We search for the share of N replaced by C that brings the density of states near the Fermi level of TiWN2 (P-6m2) to 0.305 states/eV per atom, within 0.008 states/eV per atom, using PBEsol calculations in VASP. Runs can be made at 0, 5.56, 12.5 and 25 % and at no other settings.

Starting at 0 %, the result is 0.239 states/eV per atom.

With the value of the first run too low at the extreme setting, the search can proceed in one direction only. It continues with 12.5 %, giving 0.300 states/eV per atom.

This is within tolerance of the target, 0.305 states/eV per atom, and the search ends after two runs.